Target: a volume per atom of 24.83 Å³ for Si2GeSn (P3m1), tolerance 0.05 Å³. Variable: biaxial strain in the (10-10) plane. Calculations: GFN1-xTB in tblite 0.8.0. The accessible settings are limited to -1.2, 0, +1.2 and +2.4 %.

At 0 %, the first result is 25.17 Å³.

Status: too high. Because stretching a crystal usually gives it more volume, the search moves to −1.2 %, which yields 24.86 Å³.

This is within tolerance of the target, and the search ends.